Goal of this workflow: among 12 crystals that contain arsenic, find one whose band gap is within 0.08 eV of 2.01 eV. The candidates are calculated one at a time in VASP at the HSE03 level. Before these calculations, the crystal structures had been relaxed with PBE. To guide the choice, here is the known mean atomic mass of each candidate.

| candidate | mean atomic mass (u) |
|---|---|
| MgSiAs2 (Pna2_1) | 50.56 |
| Al3AsPN (P3m1) | 33.47 |
| Al2AsP (P3m1) | 39.96 |
| AlInAs2 (P-4m2) | 72.91 |
| AlIn3As4 (P-43m) | 83.89 |
| RbHg4As3 (P4/mmm) | 139.07 |
| AlInAsP (Pm) | 61.92 |
| In4As3P (P-43m) | 89.38 |
| AlBiAsP (Pmm2) | 85.46 |
| Ga2InSbAs2 (P3m1) | 87.64 |
| Al3GaB2As5P (Cm) | 48.16 |
| GaAs (wurtzite) | 72.32 |

Earlier results for crystals that contain arsenic show that those with a higher mean atomic mass mostly have a smaller band gap. This guides which candidate to try next.

We start with In4As3P, which gives 0.28 eV. Since we fell short, the next choice is Al2AsP, with a lower mean atomic mass of 39.96 u. Its result is 2.23 eV. A straight line through the last two results puts the target at a mean atomic mass of about 45.54 u. Of the candidates left, Al3GaB2As5P comes nearest with 48.16 u, and it gives 0.75 eV. The search ends here without a match. Based on the results so far and the rule that guided the search, the wanted crystal should have a mean atomic mass between 39.96 u and 48.16 u, but none of the untried candidates falls in that range. The closest result came from Al2AsP, at 2.23 eV.